Which of 11 crystals of two elements has a mean nearest-neighbour distance of 2.8534 Å, within 0.0700 Å? We answer this by calculating one candidate at a time with PBEsol in GPAW.

For every candidate, the mean atomic mass is known beforehand. It is given in the following table.

<table>
<tr><th>candidate</th><th>structure</th><th>mean atomic mass (u)</th></tr>
<tr><td>K3Bi</td><td>Fm-3m</td><td>81.6</td></tr>
<tr><td>Si7Sn</td><td>R3</td><td>39.4</td></tr>
<tr><td>CsK</td><td>P4/mmm</td><td>86.0</td></tr>
<tr><td>Hf2C</td><td>R-3m</td><td>123.0</td></tr>
<tr><td>ZnHg</td><td>WC type</td><td>133.0</td></tr>
<tr><td>SnO2</td><td>P3_221</td><td>50.2</td></tr>
<tr><td>In7Sb</td><td>P-6m2</td><td>115.7</td></tr>
<tr><td>CuO</td><td>P4_2/mmc</td><td>39.8</td></tr>
<tr><td>CuC6</td><td>P6/mmm</td><td>19.4</td></tr>
<tr><td>CuPt</td><td>WC type</td><td>129.3</td></tr>
<tr><td>Nb6C5</td><td>C2/m</td><td>56.1</td></tr>
</table>

To guide the choice, we rely on a trend seen in earlier results for crystals of two elements: where the mean atomic mass is higher, the mean nearest-neighbour distance is mostly larger as well.

We start with CuPt and obtain a mean nearest-neighbour distance of 2.6541 Å. The result is below the target. We therefore choose a candidate with a higher mean atomic mass, namely ZnHg (133.0 u), and obtain 2.8076 Å. This crystal is therefore the one we were looking for, and the search ends after two runs.